# Screening crystals that contain gold for a target maximum zone-centre phonon frequency without LO shift

This search goes through 11 crystals that contain gold to find one with a maximum zone-centre phonon frequency without LO shift of 412 cm⁻¹ within 10 cm⁻¹. The calculations use r2SCAN in the unnamed plane-wave code, one crystal at a time.

To guide the choice, the table below gives the known mean atomic mass of every candidate.

| candidate | structure | mean atomic mass (u) |
|---|---|---|
| LiAu2 | CdI2 type | 133.63 |
| NiAgAu2 | F-43m | 140.13 |
| Al2Au2SeS3 | C2 | 77.88 |
| In7Au4Pd | P-43m | 141.50 |
| AuPd | P4/mmm | 151.69 |
| LaAl3Au | I4mm | 83.37 |
| ScZn2Au | Heusler | 93.17 |
| CuAuSn | I4/mmm | 126.41 |
| Al2Au | antifluorite | 83.64 |
| Cu2AuSn | P3m1 | 110.69 |
| ScAuSn | half-Heusler | 120.21 |

The choice of candidates is guided by earlier results for crystals that contain gold, in which a higher mean atomic mass mostly came with a lower maximum zone-centre phonon frequency without LO shift.

Starting with LaAl3Au, we obtain a maximum zone-centre phonon frequency without LO shift of 343 cm⁻¹. To bring the value up, we go to a lower mean atomic mass. The candidate Al2Au2SeS3, at 77.88 u, gives 418 cm⁻¹. It matches the target of 412 cm⁻¹ within the tolerance, and the search stops after two runs.